The search covers 11 films with (100) faces for a work function of 5.02 eV, within 0.03 eV. Each candidate is run separately with rev-vdW-DF2 in CP2K.

Earlier calculations give the mean nearest-neighbour distance of each candidate:

```
candidate	crystal structure	film	mean nearest-neighbour distance (Å)
InAg(100)	–	7 Å, In at the surface	2.957
PtGe2(100)	–	12 Å, Ge at the surface	2.493
AlPt2Ge3(100)	–	12 Å, Al at the surface	2.484
ZrHfO4(100)	Cmmm	3.5 Å	2.048
PdPtSi2(100)	Pmn2_1	7.1 Å	2.402
Hf2Nb3W3Si6Ge4(100)	–	12 Å, Hf at the surface	2.658
Hf2Ge2SbP(100)	–	8 Å, P at the surface	2.684
AlGa2As2N(100)	I-4m2	5.7 Å	2.219
PdSn(100)	Pnma	12.3 Å	2.730
NbP2(100)	C2/m	3.9 Å	2.330
CuPt2Ge3(100)	–	12 Å, Cu at the surface	2.454
```

Among films with (100) faces, those whose mean nearest-neighbour distance is larger have mostly shown a smaller work function in earlier results. The search uses this as a guide.

The search starts with CuPt2Ge3(100), which gives 4.53 eV.

Since the result falls short of the target, the next candidate is chosen with a smaller mean nearest-neighbour distance. This is AlGa2As2N(100), with a mean nearest-neighbour distance of 2.219 Å, and its calculation yields 4.84 eV.

The linear estimate from the last two results is a mean nearest-neighbour distance of about 2.083 Å. The closest remaining candidate is ZrHfO4(100), at 2.048 Å: 6.14 eV.

Search closed without a match. The results so far and the search rule place the wanted crystal at a mean nearest-neighbour distance between 2.048 Å and 2.219 Å, but none of the untried candidates falls in that range. The closest result was that of AlGa2As2N(100), at 4.84 eV.